The question here is at which strain along [0001] under uniaxial stress the Fermi velocity of MgB2 (P6/mmm) comes within 0.006 ×10⁵ m/s of 8.230 ×10⁵ m/s. I answered it with vdW-DF-cx calculations in SIESTA 5.4.2. Only the settings -1.6, -0.8, 0, +0.8 and +1.6 % are open to calculation here.

I started at 0 %, which gives 8.283 ×10⁵ m/s. Since the result is too high and one run cannot show the direction, I ran a second calculation at −0.8 %. The result is 8.320 ×10⁵ m/s.

Drawing a straight line through the last two points puts the target at about +1.15 %. At +0.8 %, the closest available setting, the result is 8.251 ×10⁵ m/s. A straight line through the last two runs reaches the target at about +1.29 %. The nearest setting available is +1.6 %, which gives 8.228 ×10⁵ m/s. This is within the tolerance, so I ended the search here.